Here the search is over 14 crystals with the wurtzite structure for a minimum direct gap of 3.9 eV, allowing 0.1 eV. The calculations are done one at a time with LDA in GPAW. All structures used here come from an earlier relaxation with r2SCAN. The table below lists the mean atomic mass of each candidate, which is known in advance.

| candidate | mean atomic mass (u) |
|---|---|
| GaN | 41.87 |
| AlSb | 74.37 |
| ZnTe | 96.49 |
| MgTe | 75.95 |
| BeSe | 43.99 |
| ZnO | 40.69 |
| MgS | 28.18 |
| MgO | 20.15 |
| SiC | 20.05 |
| AlP | 28.98 |
| SiGe | 50.36 |
| GaP | 50.35 |
| CdTe | 120.00 |
| ZnS | 48.72 |

Among crystals with the wurtzite structure, the earlier results show a trend: a higher mean atomic mass mostly comes with a smaller minimum direct gap. This tells us where to look.

The first candidate is MgTe, with a minimum direct gap of 2.1 eV.

This is too low. Going to a lower mean atomic mass leads to AlP, at 28.98 u, which gives 2.3 eV.

The value is below the target. A crystal with a lower mean atomic mass is needed, so I took SiC (mean atomic mass of 20.05 u), and it gives 3.9 eV.

That is within tolerance, so this crystal is the answer to the search.